The task is to find, among 15 crystals of space group P3m1, one whose basal-plane phonon-limited resistivity at 300 K is 18 μΩ cm, within 1 μΩ cm. I calculate candidates one by one with PBEsol in the unnamed code.

Earlier calculations give the Drude plasma energy for each candidate, listed below.

| candidate | Drude plasma energy (eV) |
|---|---|
| HfTaCN | 3.88 |
| HfMoC | 2.45 |
| Ta3MoN2 | 5.31 |
| AlCuPt2 | 5.61 |
| TiTaCN | 4.07 |
| Ti2NbCN2 | 6.31 |
| Cu2AgIr | 6.81 |
| WMoSiC | 3.98 |
| AlCuAg | 7.63 |
| ZrTaCN | 4.12 |
| AgPdSnSb | 6.30 |
| CuPdSnSb | 6.96 |
| Ta2NbCN2 | 3.95 |
| PdTeSe | 5.32 |
| AlCuAgIr | 6.19 |

I let earlier results for crystals of space group P3m1 guide the choice. In those, the basal-plane phonon-limited resistivity at 300 K is mostly lower where the Drude plasma energy is higher.

My first calculation is for WMoSiC and gives 27 μΩ cm. That is too high, so I take a crystal with a higher Drude plasma energy next: ZrTaCN, whose Drude plasma energy is 4.12 eV. It gives 26 μΩ cm. Too high, so I move to a higher Drude plasma energy. PdTeSe has 5.32 eV and comes out at 18 μΩ cm. This meets the target 18 μΩ cm within the tolerance, and the search ends with this crystal.